It is to be found which of 13 crystals that contain yttrium reaches an effective electron mass of 0.38 mₑ to within 0.03 mₑ. For this, r2SCAN calculations in VASP 6.6.1 are run on one candidate at a time. The minimum direct gap of each candidate, as known from earlier calculations, is listed in the following table.

| candidate | structure | minimum direct gap (eV) |
|---|---|---|
| Y2ScIn3N6 | C2 | 1.8 |
| YBiO3 | P-3m1 | 2.7 |
| Y4InN5 | R-3m | 1.6 |
| YAlAs2 | P3m1 | 1.8 |
| La2YAl3O9 | P4/mmm | 4.1 |
| Y2SiGeO7 | Cm | 5.1 |
| LaY2Sc3O9 | Cm | 3.9 |
| Ba4Y2ScInSe10 | Cm | 1.9 |
| YB3O6 | Ibam | 5.9 |
| YScB2S6 | R-3 | 2.4 |
| Y2Se3 | Immm | 2.2 |
| YScC3N6 | Cm | 2.6 |
| Y2GaInO6 | R3 | 3.6 |

In choosing candidates, use is made of earlier results for crystals that contain yttrium, in which a larger effective electron mass was mostly found where the minimum direct gap was larger. A first calculation was made for YBiO3, giving 0.57 mₑ. Since the result was too high, Ba4Y2ScInSe10 was chosen next for its smaller minimum direct gap of 1.9 eV. A value of 0.54 mₑ was obtained. That is too high, so the next candidate should have a smaller minimum direct gap: Y4InN5, with a minimum direct gap of 1.6 eV. It gives 0.36 mₑ. The target of 0.38 mₑ is met by this crystal, so the search is ended here.